Target: a band gap of 1.75 eV for MoS2 (single layer), within 0.01 eV. The setting to vary is the strain along the line at right angles to a shortest lattice vector under uniaxial stress. All runs use PBE in VASP 6.6.1. Only -1.6, -0.8, 0, +0.8 and +1.6 % can be used. Other settings are not available for runs.

The search starts at 0 %. The result is 1.68 eV. The value is too low. With only one run, the right direction is unclear. The second run, at +1.6 %, gives 1.54 eV. A linear estimate from the last two runs points to about -0.80 %. The closest setting that can be used is -0.8 %. The result there is 1.72 eV. Right direction, too small a step. The search continues at -1.6 %. It gives 1.76 eV. This lies within the tolerance. The search took four runs.